The aim here is to find the strain along [100] under uniaxial stress at which GaIn3Pt2 (P-4m2) has a uniaxial stress of 1.0 GPa, within 0.2 GPa. The uniaxial stress was calculated with MACE-MPA-0 in MACE 0.3.16. The setting can take only the values -2, -1, +1 and +2 %, and no other values were available for the calculations.

Starting at +1 %, we obtain 0.7 GPa. Our value is too low. We know that more stretching needs more tensile stress, so the next setting to try is +2 %, and it yields 1.5 GPa. No available setting meets the tolerance. The results for +1 % and +2 %, which are neighbours, bracket the target of 1.0 GPa, and of the two, +1 % comes closest with 0.7 GPa. Linear interpolation puts the target at about +1.4 %.